The target is a density of 10.66 g/cm³, within 0.20 g/cm³, among 16 crystals that contain gold. Each candidate's density is calculated in turn with PBEsol in VASP 6.6.1. Below is the mean atomic mass of each candidate, which is already known.

```
candidate              mean atomic mass (u)
Gd2AuBi4 (P-4m2)                        192
Ga2Au2TeS3 (C2)                          95
Al2Au2C3 (R3m)                           69
NiAu4 (Im-3m)                           169
LaScAu2O4 (C2/m)                         80
Co2AuBiO4 (C2/m)                         73
TiInAu (half-Heusler)                   120
KAu (CsCl type)                         118
YAu (CsCl type)                         143
Zr2In3Au3 (Amm2)                        140
Ag3Au3Sb2 (Pmm2)                        145
InNiAuSn (P3m1)                         122
CuAu (NiAs type)                        130
LaAlAu3Si (P2/m)                        131
NdAuSO (P4/nmm)                          97
Ti6AuIr (Pm-3)                           85
```

The choice of candidates rests on earlier results for crystals that contain gold: those with a higher mean atomic mass mostly have a higher density.

For NiAu4, the first candidate, the result is 15.28 g/cm³. The value is too high, so a lower mean atomic mass is needed. Ga2Au2TeS3, at 95 u, gives 6.90 g/cm³. The linear estimate from the last two results is a mean atomic mass of about 128 u. The closest remaining candidate is CuAu, at 130 u, giving 12.94 g/cm³. A linear estimate through the last two results puts the mean atomic mass at about 117 u. The nearest remaining crystal, KAu at 118 u, gives 6.74 g/cm³. The last two results give a linear estimate of about 126 u for the mean atomic mass. Among the remaining candidates, InNiAuSn is nearest at 122 u. It gives 10.58 g/cm³. This is the crystal I was looking for, so the search ends here.